**Search over biaxial strain in the (0001) plane for a chosen mean nearest-neighbour distance of NbWS4 (P-6m2)**

At which biaxial strain in the (0001) plane does the mean nearest-neighbour distance of NbWS4 (P-6m2) reach 2.4194 Å, within 0.0007 Å? I answer this with LDA calculations in SIESTA. The available settings are -1, -0.5, 0, +0.5 and +1 %. I cannot run the calculation at any other value.

The run at 0 % comes first and gives 2.4230 Å. So far the result has been too high. Stretching a crystal usually moves its atoms apart, which is why I chose −0.5 % for the next run. The result was 2.4198 Å. This result is close enough to the target of 2.4194 Å, and I end the search after two runs.